At what biaxial strain in the (001) plane does the minimum direct gap of In2Si2O7 (C2/m) come to 2.53 eV, within 0.01 eV? Calculations with PBE in SIESTA will settle this. We should keep in mind that runs can only be made at the following settings: -1, 0, +1 and +2 %.

At 0 %, the starting point, the result is 2.45 eV. The value is below the target. With a single point the direction is not yet known, so a second run follows at -1 %. It gives 2.53 eV. The run at -1 % gives 2.53 eV, close enough to 2.53 eV, and the search ends after two runs.